Target: a band gap of 1.1 eV, within 0.1 eV, among 16 crystals that contain rubidium. Calculations run one candidate at a time, with LDA in CP2K 2026.2. Formation energy of each candidate, from earlier calculations:

```
candidate,structure,formation energy (eV/atom)
RbCdBr3,cubic perovskite,-1.49
Rb2ScTlCl6,Fm-3m,-2.05
CsRbSnI6,F-43m,-1.27
RbPbBr3,cubic perovskite,-1.48
Rb2Sn2BrCl5,Cmmm,-1.52
Rb4TiSe4,P-43m,-1.19
RbTi2PC,P4mm,-0.43
Rb2SnI6,Fm-3m,-1.23
Rb2Ge2Br3Cl3,P-4m2,-1.43
RbKGe2O3,R-3m,-1.65
RbGeBr3,cubic perovskite,-1.38
Rb2AgBiBr6,P4/mmm,-1.30
CsRbScTlCl6,F-43m,-2.09
RbAg2SbTe4,I-42m,-0.13
Rb2CaSnBrCl5,Amm2,-1.96
RbTlO2,R-3m,-1.21
```

Among crystals that contain rubidium, a higher formation energy has mostly gone with a smaller band gap in earlier results, so that guides which candidate to try. The first candidate is Rb2Ge2Br3Cl3. Its band gap comes out as 0.2 eV. Since the value is too low, Rb2CaSnBrCl5 is tried next for its lower formation energy of -1.96 eV/atom. It gives 2.5 eV. A linear estimate from the last two results points to a formation energy near -1.64 eV/atom. The closest remaining candidate is RbKGe2O3, at -1.65 eV/atom, which gives 1.1 eV. Close enough to 1.1 eV, so this crystal is the one looked for.